We look for a crystal with a band gap of 3.6 eV, within 0.1 eV. There are 11 crystals of space group P2_1 that contain nitrogen to choose from. Each candidate is calculated on its own, with PBE in Quantum ESPRESSO. The table below lists the known mean atomic mass of each candidate.

```
candidate  mean atomic mass (u)
Zn2SiGeN4                  35.9
Al2GaAsN2                  37.8
YAlInN3                    45.5
YScAlN3                    33.8
Mg2SiGeN4                  25.7
MgZnSi2N4                  25.2
SiGeN2O                    28.9
YAlBN3                     28.1
ZrHfTi2N2                  65.6
Al2GaSbN2                  45.6
Al2GaPN2                   30.4
```

Which candidate comes next? For crystals of space group P2_1 that contain nitrogen, earlier results help. A higher mean atomic mass there mostly means a smaller band gap.

First we calculate YAlInN3. Its band gap is 1.9 eV. This is too low. So we pick a crystal with a lower mean atomic mass: SiGeN2O, with 28.9 u. It gives 3.6 eV. This is the crystal we were looking for.